The question is simple to state: what pressure gives BAsO4 (I-4) an effective electron mass of 0.88 mₑ, to within 0.01 mₑ? Calculations with mBJ in VASP provide the answer. The crystal structures used here had already been relaxed with PBEsol. For this question, I am limited to 0, 2.5, 5 and 10 GPa.

My first run is at 0 GPa. The result is 1.00 mₑ. My first run used a setting at the end of the range, and its value came out too high. Only settings on one side remain, so I try 2.5 GPa next, which gives 0.93 mₑ. A linear estimate based on the last two runs gives about 4.3 GPa. Since 5 GPa is the nearest setting available, I run it and find 0.88 mₑ. That is close enough to the target of 0.88 mₑ, and I stop after three runs.